### Selecting from crystals that contain selenium by refractive index

In this example we search 13 crystals that contain selenium for a refractive index of 1.84, allowing 0.04, and we calculate the refractive index of one candidate at a time with PBE in Quantum ESPRESSO. The following table summarises the band gap for all candidates, as obtained in earlier calculations.

```
candidate             band gap (eV)
Mg2Zn2SeS3 (P3m1)               1.8
Li8Se3O (Pm-3m)                 2.4
YHSe (P-6m2)                    1.5
ZnGa2Se4 (I-4)                  1.4
KNaLi2Se2 (P4mm)                2.2
CdHSeCl (P6_3mc)                1.7
Mg4Se3S (Pm-3m)                 1.9
CsAuSe (Cmcm)                   1.7
CaSe (rock salt)                2.1
Li8SeO3 (Pm-3m)                 2.7
Li4SeS (R-3m)                   3.0
Rb2Se (antifluorite)            1.8
Sr4SeS3 (Pm-3m)                 2.4
```

Earlier results for crystals that contain selenium show that those with a larger band gap mostly have a lower refractive index, and this guides our choice among the candidates.

1. The search opens with Mg4Se3S, whose calculated refractive index is 2.51.
2. This is too high, so a crystal with a larger band gap is chosen next: Li8SeO3, with a band gap of 2.7 eV. It gives 1.86.

That falls within the tolerance, so the search ends here with this crystal after two runs.